Here we're looking for the biaxial strain in the (0001) plane that gives MgZnO2 (R-3m) a band gap of 2.490 eV, within 0.020 eV. The calculations are done with optB88-vdW in SIESTA. We can only run it at -2.4, -1.2, 0, +1.2 and +2.4 %, so those are the settings to pick from.

We start at 0 % and get 2.565 eV. The value is above the target, but one run doesn't tell us which way to move. At +2.4 % we get 2.360 eV.

If you draw a straight line through the last two points, it reaches the target near +0.9 %. So we go to +1.2 %, the closest available, and get 2.480 eV. So we're within the tolerance, and that ends the search.

All the runs we just went through are collected below, in the order they were made.

```
strain (%)	band gap (eV)
0	2.565
2.4	2.360
1.2	2.480
```